**Matching a set value of formation energy in a screen of crystals that contain niobium**

It was to be determined which of 10 crystals that contain niobium has a formation energy of -1.56 eV/atom within 0.09 eV/atom. Candidates were calculated one after the other using MACE 0.3.16 at the MACE-MPA-0 level.

The mean nearest-neighbour distance of each candidate is known from earlier calculations and is listed below.

```
candidate           mean nearest-neighbour distance (Å)
Ta3NbO8 (P4/mmm)                                 2.1419
NbSiAs (P4/nmm)                                  2.6324
NbO2 (C2/m)                                      1.9518
Zr6NbN7 (R-3m)                                   2.2876
NbCd3 (Cu3Au type)                               3.0232
HfNb3N4 (I4/mmm)                                 2.2232
Nb6AlPt (Pm-3)                                   2.6634
Nb3CS2 (P-3m1)                                   2.4025
Nb3AlCN3 (Pmm2)                                  2.1451
K2NbBr3Cl3 (R3m)                                 2.7521
```

Among crystals that contain niobium, a larger mean nearest-neighbour distance has mostly been found together with a higher formation energy in earlier results. The choice of the next candidate is guided by this.

For NbSiAs, calculated first, the result was -0.61 eV/atom. The value exceeds the target. Accordingly, Zr6NbN7, whose mean nearest-neighbour distance is smaller at 2.2876 Å, was calculated next and yielded -1.64 eV/atom. This crystal is therefore the one that was sought, and the search is ended.